**Searching crystals that contain tin for a specified effective electron mass**

Among 10 crystals that contain tin, one with an effective electron mass of 0.194 mₑ to within 0.010 mₑ is sought. Candidates are calculated one after another, using PBEsol in CP2K 2026.2.

The minimum direct gap of each candidate is known from earlier calculations and is listed below.

| candidate | structure | minimum direct gap (eV) |
|---|---|---|
| Si2GeSnO8 | Cmmm | 2.32 |
| SiGeSn2O8 | C2/m | 0.88 |
| ZrPdSn | half-Heusler | 1.01 |
| Zn4SiSnO8 | F-43m | 1.18 |
| Si3Sn2C5 | R3m | 2.12 |
| SnSiO4 | P2_12_12 | 2.31 |
| HfSnPb2O6 | I4mm | 2.56 |
| BaZr2SnO6 | Pmm2 | 2.91 |
| Cs2SnPbCl6 | P4/mmm | 1.12 |
| Ti2Ge3SnO9 | P4/mmm | 2.03 |

Among crystals that contain tin, a larger minimum direct gap has in earlier results mostly gone with a larger effective electron mass, and the choice is made accordingly.

Starting with ZrPdSn, the calculated effective electron mass is 0.531 mₑ. This is above the target, so a crystal with a smaller minimum direct gap is taken next: SiGeSn2O8, with a minimum direct gap of 0.88 eV. It gives 0.190 mₑ. This lies within the tolerance, which identifies this crystal as the one sought.